This search aimed to find the biaxial strain in the (11-20) plane that brings the strain normal to the plane of Ti4AlInN2 (P-6m2) to -1.20 %, within 0.10 %. All runs used PBEsol in VASP. The possible settings were -2.4, -1.2, +1.2 and +2.4 %, and runs were restricted to these.

The search began at -1.2 %. The result was 0.75 %. Because a crystal that is stretched in a plane usually gets thinner across it and the last result was too high, the next setting followed directly: +2.4 %. Its run gave -1.19 %. That result met the target of -1.20 %, and no further runs were made.